This section searches 16 crystals of the Cu3Au type for one with a bulk modulus of 177.3 GPa, within 10.0 GPa, calculating one candidate at a time with PBEsol in VASP. Earlier calculations give the following values of volume per atom for the candidates.

| candidate | volume per atom (Å³) |
|---|---|
| TaHg3 | 19.42 |
| ScNi3 | 12.19 |
| Ru3Mo | 13.82 |
| PtRh3 | 13.86 |
| AlCu3 | 12.02 |
| Ni3Pd | 11.52 |
| Ni3Cu | 10.59 |
| CuAu3 | 15.68 |
| Cd3Au | 19.18 |
| Ir3Si | 13.66 |
| Mn3Pd | 11.44 |
| CdPt3 | 15.77 |
| CaSn3 | 25.80 |
| Ti3Hg | 16.95 |
| Cu3Rh | 12.00 |
| MnAl3 | 13.88 |

Among crystals of the Cu3Au type, a larger volume per atom has mostly gone with a lower bulk modulus in earlier results, and the search uses this as a guide.

1. Starting with Cd3Au, the calculation gives 89.1 GPa.
2. Too low. Moving to a smaller volume per atom, the next choice is CuAu3 (15.68 Å³), which yields 173.0 GPa.

This is the crystal that was looked for, and the search ends here.